# Which of the crystals that contain silicon has the wanted minimum direct gap

Which of 14 crystals that contain silicon has a minimum direct gap of 1.407 eV, within 0.200 eV? The minimum direct gap is calculated with MS2 in GPAW, one candidate at a time. Before these calculations, the structures had been relaxed with another method, r2SCAN. The table below lists each candidate with its mean atomic mass, which is known in advance.

```
candidate     structure  mean atomic mass (u)
SiGeO4             Cmmm                    27
CdSiSbAs     I2_12_12_1                    84
Sc2SiGeO7            Cm                    28
Si2GeSnO8            C2                    31
SiGeAs2O           P2_1                    53
SiCO4              P321                    17
Si7Ge             P-4m2                    34
SiC5               P3m1                    15
SiGe               P3m1                    50
SiGe3            P6_3mc                    61
TiSiO4             P321                    23
SiGeO4             P2_1                    27
VCoSi      half-Heusler                    46
Si7Ge             I-42m                    34
```

For crystals that contain silicon, previous results suggest a simple guide: where the mean atomic mass is higher, the minimum direct gap is mostly smaller. The candidates are picked with this in mind.

The first calculation, for Si2GeSnO8, gives a minimum direct gap of 3.896 eV. That is too high, so the next candidate has a higher mean atomic mass: SiGeAs2O, with 53 u. It gives 1.422 eV. With this result the search is complete, and this is the crystal that was looked for.